The task was to find the pressure that brought the density of BeSe (zinc blende) to 4.7 g/cm³, within 0.1 g/cm³. Calculations were done with LDA in VASP 6.6.1. Only the settings 0, 5, 10 and 20 GPa were accessible to the calculations.

The search began at 0 GPa, with a result of 4.4 g/cm³.

So far the value had been too low. As pressure raises the density, the search continued at 5 GPa, where the result was 4.7 g/cm³. This met the target of 4.7 g/cm³ within the tolerance after two runs in total.